# Finding a crystal with a given band gap among crystals that contain phosphorus

Here we search 11 crystals that contain phosphorus for one whose band gap comes to 1.667 eV within 0.080 eV. Calculations with LAK in VASP 6.6.1 are run for one candidate at a time. The following table gives, for each candidate, the mean nearest-neighbour distance found in earlier calculations.

```
candidate,structure,mean nearest-neighbour distance (Å)
Y2AsPS8,I-4m2,2.22
In2SbP,R3m,2.67
AlGa3Bi2P2,Amm2,2.53
In2CuPSe2,I-4m2,2.53
LaRu2P2,I4/mmm,2.53
CaFe2AsP,I4mm,2.40
LaP,rock salt,3.06
Al3SbAsP,P3m1,2.47
Ga3InP4,P-4m2,2.42
Ga2SbP,P-4m2,2.50
AlBPN,P3m1,1.78
```

A useful guide here comes from earlier results for crystals that contain phosphorus. In these, a larger mean nearest-neighbour distance is mostly found together with a smaller band gap, and we chose candidates accordingly.

We begin the search with Ga2SbP and obtain a band gap of 0.528 eV. We need to bring the value up, so the next crystal should have a smaller mean nearest-neighbour distance. We pick AlBPN (1.78 Å) and get 2.016 eV. Since we are above the target, we look for a larger mean nearest-neighbour distance. For Y2AsPS8 it is 2.22 Å, and the result is 1.041 eV. After three runs, the search ends without a match. The results so far and the rule that guided the search indicate that the crystal we want should have a mean nearest-neighbour distance between 1.78 Å and 2.22 Å. None of the candidates left untried falls in that range, however. The closest result came from AlBPN, at 2.016 eV.